Using VASP at the PBEsol level, we search for the biaxial strain in the (111) plane that brings the volume per atom of PbSe (rock salt) to 28.031 Å³ within 0.020 Å³. We considered exclusively the values -1.5, -1, -0.5 and 0 %.

Starting from -0.5 %, the result is 28.293 Å³.

At this stage the result is too high. It is known that stretching a crystal usually gives it more volume. The search therefore moves to -1 %, which yields 28.167 Å³.

From a straight line through the two latest results, the target lies near -1.54 %. We use -1.5 %, the closest setting, and obtain 28.037 Å³.

This lies within the tolerance of the target, so the search ends after three runs.